Aim: find among 12 crystals of four elements one whose minimum direct gap is 3.538 eV, within 0.090 eV. Candidates are run one by one with LDA in GPAW. The crystal structures had been relaxed beforehand with r2SCAN.

Each candidate's mean atomic mass is already on hand and is given in the table below.

```json
[
  {"candidate": "Hf2TiSiO8 (Pm)", "mean atomic mass (u)": 46.7},
  {"candidate": "ZnCd5SeS5 (P2)", "mean atomic mass (u)": 72.2},
  {"candidate": "Cd4SiSnO8 (P2/m)", "mean atomic mass (u)": 51.7},
  {"candidate": "Zn2GaCuTe4 (I-42m)", "mean atomic mass (u)": 96.8},
  {"candidate": "LuAlGa2S6 (R3)", "mean atomic mass (u)": 53.4},
  {"candidate": "In4TeSe2S (Cm)", "mean atomic mass (u)": 97.1},
  {"candidate": "Li2TaNbO6 (R3)", "mean atomic mass (u)": 38.4},
  {"candidate": "Zn2GeSn2O8 (C2/m)", "mean atomic mass (u)": 43.8},
  {"candidate": "AlGa2As2P (Imm2)", "mean atomic mass (u)": 57.9},
  {"candidate": "La2AlBiO6 (P-6m2)", "mean atomic mass (u)": 61.0},
  {"candidate": "Cs2PtCl3F3 (Fmm2)", "mean atomic mass (u)": 69.4},
  {"candidate": "MgZnPI (Pmm2)", "mean atomic mass (u)": 61.9}
]
```

The choice is steered by earlier results for crystals of four elements, in which mean atomic mass and minimum direct gap mostly move in opposite directions, a higher mean atomic mass going with a smaller minimum direct gap. The calculation for Hf2TiSiO8, the first candidate, gives 1.865 eV. The value falls short, so we pick Li2TaNbO6, with a lower mean atomic mass of 38.4 u. Result: 3.588 eV. This crystal is the one sought, and the search ends.